Among 10 films that contain platinum, the one with a surface energy of 2.177 J/m², within 0.040 J/m², is sought. The surface energy is calculated for one candidate at a time with MEAM in LAMMPS 22 Jul 2025. The mean nearest-neighbour distance of each candidate, known from earlier calculations, is listed in the following table.

```
candidate	crystal structure	film	mean nearest-neighbour distance (Å)
Ni3Pt(111)	Cu3Au type	6.2 Å	2.530
Cu2Pt(010)	P2_1/m	4.0 Å	2.474
AlPt(110)	CsCl type	8.6 Å	2.629
Cu4Pt(10-11)	R-3m	9.1 Å	2.510
CoPt(11-20)	WC type	8.0 Å	2.569
AlPt3(111)	Cu3Au type	8.9 Å	2.696
Ni5Pt(100)	C2/m	12.2 Å	2.487
VPt2(010)	Immm	3.8 Å	2.552
PtMo(001)	Pmma	19.6 Å	2.724
Al2Pt(111)	antifluorite	6.8 Å	2.526
```

For films that contain platinum, a larger mean nearest-neighbour distance has been found in earlier results to go mostly with a higher surface energy, and the selection was guided accordingly.

A first calculation is performed for Al2Pt(111) and yields a surface energy of 0.524 J/m². With the result below the target, PtMo(001) is selected next for its larger mean nearest-neighbour distance of 2.724 Å. This yields 2.149 J/m². This is within the tolerance of the target, 2.177 J/m², and this crystal is therefore identified as the one sought. The search ended after two runs.